We wish to know the strain along [1-100] under uniaxial stress at which the density of Te (P3_121) comes to 6.525 g/cm³, give or take 0.005 g/cm³. Calculations with PBE+D3(BJ), carried out in VASP 6.6.1, will settle the question. Runs are available at 0, +1, +2 and +3 % only, so the answer must be sought among these settings.

The first run, at 0 %, gives 6.614 g/cm³. It is known that stretching a crystal usually lowers its density. With the present result too high, that points us towards +1 %, and the calculation there gives 6.583 g/cm³. From a linear estimate, about +2.9 % should hit the target. The closest available setting is +3 %, and its result is 6.522 g/cm³. That result is close enough to the target of 6.525 g/cm³, and the search ends after three runs.